Searching cadmium-doped crystals for a wanted change in volume per atom

I want to find which of 14 cadmium-doped crystals has a change in volume per atom of 1.3 %, within 0.1 %. I calculate the change in volume per atom one candidate at a time with PET-OMAD-S in UPET.

Below is the distance to the site's neighbours of each candidate, taken from earlier calculations.

```
candidate     crystal structure                      defect  mean distance to neighbours (Å)
Cu2HgSnS4                 I-42m  Cd-doped, cell of 32 atoms                           2.5260
Li11Mg                    P-6m2  Cd-doped, cell of 48 atoms                           2.9979
AlGaIn2Sb3As               Amm2  Cd-doped, cell of 32 atoms                           2.7336
LiTlNi2                P6_3/mmc  Cd-doped, cell of 24 atoms                           2.5566
GaInBi2                    R-3m  Cd-doped, cell of 28 atoms                           3.0712
ScTaPd6                  P4/mmm  Cd-doped, cell of 32 atoms                           2.8311
Ti6AuIr                    Pm-3  Cd-doped, cell of 32 atoms                           2.8563
Ti3Al8Mo                   Imm2  Cd-doped, cell of 24 atoms                           2.8271
Al5Ag                      C2/m  Cd-doped, cell of 36 atoms                           2.8917
TlBiSeS                     R3m  Cd-doped, cell of 28 atoms                           2.8924
Mg2Zn2AgAu                P-6m2  Cd-doped, cell of 36 atoms                           2.6999
Nb2GaC                 P6_3/mmc  Cd-doped, cell of 32 atoms                           3.0008
LaMg2               cubic Laves  Cd-doped, cell of 24 atoms                           3.0338
Al3Pd2                    P-3m1  Cd-doped, cell of 30 atoms                           2.6668
```

The choice is guided by earlier results for cadmium-doped crystals, where a larger distance to the site's neighbours has mostly come with a smaller change in volume per atom.

The first run, on Cd-doped Al5Ag, gives 0.9 %. The result is too low. Next is Cd-doped ScTaPd6, whose distance to the site's neighbours is smaller at 2.8311 Å, and it gives 0.1 %. Cd-doped ScTaPd6 did not behave as the rule of thumb predicts and moved the value away from the target. I conclude that the distance to the site's neighbours is not everything and continue. To bring the value up I go to a smaller distance to the site's neighbours: Cd-doped Mg2Zn2AgAu at 2.6999 Å gives 1.3 %. That matches the target of 1.3 %, so the search ends here after three runs.